This entry seeks a crystal with a maximum zone-centre phonon frequency without LO shift of 546.9 cm⁻¹, within 10.0 cm⁻¹, among 12 crystals that contain magnesium. Each candidate is calculated in turn with MACE-MPA-0, using MACE. Values of the volume per atom from earlier calculations are given for each candidate in the table below.

| candidate | structure | volume per atom (Å³) |
|---|---|---|
| Mg3Hf4SnO12 | Im-3 | 12.102 |
| MgHg2O3 | Cmc2_1 | 16.116 |
| Mg5SeS4 | R3m | 24.051 |
| Mg3Cu3As4 | P-43m | 20.274 |
| Mg8Te3Se2S3 | Pm | 28.220 |
| Mg3FeS8 | R-3 | 17.692 |
| Li7Mg | P-6m2 | 20.064 |
| MgZn3Cd2O6 | P3m1 | 13.792 |
| Mg2In2HgPb | Pm | 25.425 |
| Mg6TeSe3S2 | P3m1 | 26.942 |
| Y2Mg3Bi4 | P-43m | 37.844 |
| Mg6ZnGeSe8 | C2/m | 21.034 |

Within crystals that contain magnesium, earlier work shows that a lower maximum zone-centre phonon frequency without LO shift is mostly found together with a larger volume per atom, and candidates are chosen accordingly.

The first candidate is Mg3Cu3As4, with a maximum zone-centre phonon frequency without LO shift of 259.1 cm⁻¹. With the result below the target, Mg3Hf4SnO12 follows, having a volume per atom of 12.102 Å³, which is smaller. Its result is 732.9 cm⁻¹. A straight line through the last two results puts the target at a volume per atom of about 15.310 Å³. Of the candidates left, MgHg2O3 comes nearest (16.116 Å³), and it gives 506.2 cm⁻¹. From the last two results, a linear estimate suggests a volume per atom of about 15.395 Å³. The remaining candidate nearest to this is MgZn3Cd2O6 (13.792 Å³), giving 547.9 cm⁻¹. With the target of 546.9 cm⁻¹ met within the tolerance, the search ends here, after four runs, with this crystal.